This section finds, by PBEsol calculations in VASP, the biaxial strain in the (001) plane at which the mean nearest-neighbour distance of LiInO2 (I4_1/amd) comes within 0.003 Å of 2.152 Å. Calculations are available only at -3.6, -2.4, -1.2 and 0 %.

Run 1: 0 %, result 2.174 Å.

The result is too high. The next setting, -1.2 %, was taken on the side indicated by the fact that stretching a crystal usually moves its atoms apart. It gave 2.150 Å.

The deviation from the target 2.152 Å is within the tolerance, so the search stops here.

An interpolated estimate of the setting for exactly 2.152 Å is -1.10 %.